Calculations with SCAN, carried out in GPAW, are used to find the share of K replaced by Li at which K (bcc) has a lattice parameter a of 4.4702 Å, to within 0.0900 Å. At settings other than 0, 25, 50, 75 and 100 %, no runs could be done.

A first run is made at 0 %. It gives 5.2533 Å. The value from the first run is too high, and that run used the extreme setting. Accordingly, the search continues on the one remaining side with 50 %, which gives 4.5107 Å. The result therefore agrees with the target of 4.4702 Å within the tolerance, and no further run is needed.